At which thickness of a film with (11-20) faces does the density of states near the Fermi level of HfTiN2 (P-6m2) reach 0.59 states/eV per atom, within 0.01 states/eV per atom? PBEsol calculations in GPAW answer this. Only 4.5, 6.1, 7.6 and 9.1 Å are available as settings for the runs.

The search begins at 7.6 Å, which gives 0.61 states/eV per atom. Since the value is too high and the direction unknown, we add a run at 6.1 Å. It returns 0.66 states/eV per atom. We reverse direction and run at 9.1 Å, which gives 0.59 states/eV per atom. This matches the target 0.59 states/eV per atom within the tolerance, so no further run is needed. The search uses three runs.